Calculations with MACE-MPA-0 in MACE 0.3.16 were used to locate the biaxial strain in the (111) plane at which the density of Si3SnC4 (P-43m) came to 4.36 g/cm³, within 0.01 g/cm³. Only the settings -1, -0.5, 0, +0.5 and +1 % were available for the calculations.

A first calculation was performed at 0 % and yielded 4.43 g/cm³. Because stretching a crystal usually lowers its density and the last result was too high, the search proceeded to +0.5 %. This run gave 4.39 g/cm³. Drawing a straight line through the last two points gave an estimate of about +0.87 %. The nearest available setting was +1 %, which gave 4.36 g/cm³. The target of 4.36 g/cm³ was thus met within the tolerance, and no further runs were made.